**Screening crystals that contain aluminium by Debye temperature**

Which of 11 crystals that contain aluminium has a Debye temperature of 427.7 K, within 20.0 K? We calculated the Debye temperature for one candidate at a time with PET-MAD-S 1.6 in UPET. The candidates with their known mean atomic mass:

```
candidate       structure  mean atomic mass (u)
Al2In5N7             R-3m                 51.87
Al5As2P3             Imm2                 37.77
Y2Sc3Al2InN8           Pm                 37.09
Al2HgTe4              I-4                109.28
Al3Ga2InAs3P3          Cm                 54.41
AlGaIn4Sb2As4        P3m1                 91.60
Al3GaPd4               R3                 72.04
Al3Rh          Cu3Au type                 45.96
Sc3AlGa4P8           Fmm2                 43.03
TaAlC2               R-3m                 57.99
AlGaIn2SbAs3           Pm                 84.11
```

For crystals that contain aluminium, earlier results show that a higher mean atomic mass mostly goes with a lower Debye temperature. The choice of candidate follows this.

The search starts with Sc3AlGa4P8, giving 320.1 K. Since the value falls short, we chose Y2Sc3Al2InN8, with a lower mean atomic mass of 37.09 u, and obtained 682.3 K. From the last two runs, a linear estimate points to a mean atomic mass of about 41.27 u. Al5As2P3, with 37.77 u, is closest among the rest and yields 463.8 K. No crystal was found. On the evidence gathered and the rule steering the search, the mean atomic mass ought to lie between 37.77 u and 43.03 u, and no untried candidate has a mean atomic mass in that range. The best result was Al5As2P3's, at 463.8 K.